The volume per atom of crystals of space group P3m1 and the choice of a candidate

Calculations with PBE in CP2K 2026.2, made for one candidate at a time, are to find which of 13 crystals of space group P3m1 has a volume per atom of 26.800 Å³, within 0.800 Å³. The candidates and their known mean atomic masses are as follows.

```
candidate   mean atomic mass (u)
LaAlP2                     56.96
AlB2N3                     15.10
AlIn2SbAs2                 88.04
TaNbGe                    115.50
Hg4TeSeS2                 134.13
V4CN3                      32.23
TiNbCN                     41.70
SiGeSn                     73.14
Ga2SbAs                    84.03
CaLiGaAs2                  53.32
WMoN2                      76.95
Ga2InBN4                   40.14
Sc2InN3                    41.13
```

For crystals of space group P3m1, previous results indicate that the volume per atom is mostly larger where the mean atomic mass is higher. The search uses this to select candidates.

For CaLiGaAs2, the first candidate, the calculated volume per atom is 22.001 Å³. Too low a result calls for a higher mean atomic mass. The choice falls on SiGeSn, whose mean atomic mass is 73.14 u, and it gives 26.739 Å³. With this result the search is complete after two runs, and this crystal is the one sought.